### Finding the pressure that gives AlCo (CsCl type) the right volume per atom

This search looks for the pressure that brings the volume per atom of AlCo (CsCl type) to 11.495 Å³, to within 0.020 Å³, using PBE in VASP. Because runs can only be performed at 0, 1.5, 3 and 6 GPa, the question comes down to choosing among these settings.

To begin with, a run at 0 GPa gives 11.586 Å³. So far the result is too high. Physics offers a guide here: pressure lowers the volume per atom. Following that hint, the next run uses 1.5 GPa and yields 11.492 Å³. With that, the target of 11.495 Å³ is met within the tolerance, and two runs turned out to be enough. To reach exactly 11.495 Å³, interpolation between the runs points to about 1.45 GPa.